**Selection of a crystal by work function from films with (001) faces that contain sulfur**

Among 10 films with (001) faces that contain sulfur, we search for one with a work function of 4.8 eV, within 0.1 eV. Candidates are calculated one at a time with PBE in VASP. Earlier calculations provide the mean nearest-neighbour distances below for the candidates.

| candidate | crystal structure | film | mean nearest-neighbour distance (Å) |
|---|---|---|---|
| Pb3Se2S(001) | Immm | 6.5 Å | 2.975 |
| GaW4S8(001) | F-43m | 14.7 Å | 2.338 |
| CuS(001) | Cmcm | 5.5 Å | 2.207 |
| NdS(001) | rock salt | 5.8 Å | 2.855 |
| NbPS(001) | Immm | 6.0 Å | 2.451 |
| CuS2(001) | Pa-3 | 11.6 Å | 2.166 |
| Sr3La3S2I10(001) | – | 9 Å, S at the surface | 3.106 |
| KNiS2(001) | C2/c | 5.1 Å | 2.357 |
| ReTeS(001) | F-43m | 10.2 Å | 2.475 |
| NiS2(001) | Pnma | 8.3 Å | 2.173 |

For films with (001) faces that contain sulfur, earlier results show that a larger mean nearest-neighbour distance mostly goes with a smaller work function, and the choice of candidates follows this. We start with CuS2(001), which gives 5.2 eV. The result is too high. Next is GaW4S8(001), whose mean nearest-neighbour distance is larger (2.338 Å), giving 4.6 eV. By a straight line through the two latest results, the target lies near a mean nearest-neighbour distance of 2.281 Å. CuS(001), at 2.207 Å, is nearest and gives 4.9 eV. This crystal satisfies the target within tolerance and is the one sought.